The question is which of 16 crystals that contain cadmium has an effective electron mass of 0.17 mₑ, within 0.01 mₑ. Candidates were calculated one after another with PBEsol using VASP.

The candidates are listed below together with their band gap, as determined in earlier calculations.

```
candidate    structure  band gap (eV)
MgZn5Cd2O8          Pm          0.425
Zn3Cd5Se7S         R3m          0.529
CdAgAuSiS4         I-4          0.564
MgGa4CdO8        F-43m          2.288
Mg3CdSeS3         Amm2          1.907
Ba2Sr3CdO6        Pmm2          1.795
MgCdTeSe          Pmm2          1.149
ZnCd2Te3          Imm2          0.760
HfCd2GeO6           R3          2.070
Zn5CdS6            R3m          1.562
Cd5Se2S3            Cm          0.721
In2CdSe4         P-42m          0.867
Al3GaCd2Se8         C2          1.747
YInCd2O5      P6_3/mmc          0.971
MgZn3CdSe5        Imm2          1.159
Cd3HgSeS3         P3m1          0.300
```

Earlier results for crystals that contain cadmium show that those with a larger band gap mostly have a larger effective electron mass. This relation was used to guide the choice of candidates.

The first candidate is MgGa4CdO8, whose effective electron mass was calculated as 0.24 mₑ. This result is too high, so a candidate with a smaller band gap was taken next: Ba2Sr3CdO6, with a band gap of 1.795 eV. It gave 0.42 mₑ. For Ba2Sr3CdO6, the value departed from the target, showing that the band gap is not all that matters. The search went on. As the value exceeded the target, Cd3HgSeS3, whose band gap is smaller at 0.300 eV, was calculated next and gave 0.05 mₑ. By a linear estimate from the two latest results, the target corresponds to a band gap of about 0.785 eV. The closest remaining candidate, ZnCd2Te3 at 0.760 eV, yielded 0.06 mₑ. This result is too low, so a candidate with a larger band gap was taken next: Zn5CdS6, with a band gap of 1.562 eV. It gave 0.16 mₑ. With this, the sought crystal was found after five runs in total.